Target: a band gap of 5.07 eV for Al5BN6 (P3m1), within 0.02 eV. Variable: pressure. Method: r2SCAN+rVV10 in VASP. The structures used here come from a prior relaxation with r2SCAN. The settings at which a run can be performed are 0, 2.5, 5, 7.5 and 10 GPa, and no intermediate values are available.

Starting point: 0 GPa, with a result of 4.67 eV. The first run used the outermost setting and gave a value that is too low. Only settings on one side remain, so the next run uses 2.5 GPa. It gives 4.78 eV. Fitting a straight line to the last two results puts the target near 9.1 GPa. The run is made at 10 GPa, the nearest available setting, and gives 5.07 eV. This is within the tolerance of the target, and the search stops after three runs.